# Volume per atom of In4B4Sb5As3 (Pmm2) against strain along [100] under uniaxial stress, aiming for a target value

For In4B4Sb5As3 (Pmm2), at which strain along [100] under uniaxial stress does the volume per atom come to 23.326 Å³ within 0.004 Å³? This is settled by PBEsol calculations in VASP. Worth bearing in mind that runs are limited to -1.5, -0.75, 0, +0.75 and +1.5 %.

We begin at 0 %, which gives 23.368 Å³. Current result too high. Physically, stretching a crystal usually gives it more volume. That points towards -0.75 %, which returns 23.334 Å³. Right direction, too short a step. Moving on to -1.5 % gives 23.323 Å³. This meets the target of 23.326 Å³ to within the tolerance, and the search ends.